We calculate the density of 12 crystals of space group F-43m one after the other with HSE06 in the unnamed plane-wave code, until a value lies within 0.30 g/cm³ of 5.77 g/cm³.

The mean atomic mass of each candidate is known in advance:

```json
[
  {"candidate": "GaFe2Pt", "mean atomic mass (u)": 94.12},
  {"candidate": "BaCaRuBO6", "mean atomic mass (u)": 38.53},
  {"candidate": "HfMnIrGe", "mean atomic mass (u)": 124.57},
  {"candidate": "HfTiAl4", "mean atomic mass (u)": 55.71},
  {"candidate": "LiCoNiGe", "mean atomic mass (u)": 49.30},
  {"candidate": "Fe2PtPb", "mean atomic mass (u)": 128.49},
  {"candidate": "ZrTaV4", "mean atomic mass (u)": 79.32},
  {"candidate": "TiCu4Ag", "mean atomic mass (u)": 68.32},
  {"candidate": "Fe2RuSn", "mean atomic mass (u)": 82.87},
  {"candidate": "LiCoIrSi", "mean atomic mass (u)": 71.54},
  {"candidate": "TiNbMo2", "mean atomic mass (u)": 83.17},
  {"candidate": "Fe2CoGe", "mean atomic mass (u)": 60.81}
]
```

For crystals of space group F-43m, earlier results indicate that the density is mostly higher where the mean atomic mass is higher. The choice of candidates follows this trend.

For TiNbMo2, the first candidate, the density comes out at 8.64 g/cm³. To bring the value down, HfTiAl4 is chosen for its lower mean atomic mass of 55.71 u. It yields 5.60 g/cm³. This is the crystal the search was looking for.